# Screening crystals of space group P-6m2 by minimum direct gap

This section looks for a minimum direct gap of 1.72 eV among 11 crystals of space group P-6m2, with a tolerance of 0.05 eV. Calculations use r2SCAN in VASP and are done one by one.

The formation energy of each candidate is known from earlier calculations:

```
candidate   formation energy (eV/atom)
La2BeSb2Te                      -0.828
SiSn                             0.133
Sc2AlBiO6                       -2.786
La2Se2S                         -2.090
SrTi2PbO6                       -2.756
Mg4As2Te                        -0.606
Mg4As2Se                        -0.776
Mg4As2S                         -0.831
Y2Te2Se                         -1.643
Si5Ge                            0.021
TiSiO4                          -3.127
```

For crystals of space group P-6m2, a higher formation energy mostly goes with a smaller minimum direct gap. The choice of candidate follows this.

We start with Mg4As2Se, which gives 1.16 eV.

To bring the value up, a crystal with a lower formation energy is chosen. This is Y2Te2Se (-1.643 eV/atom), which gives 1.73 eV.

This meets the target of 1.72 eV. The search ends here.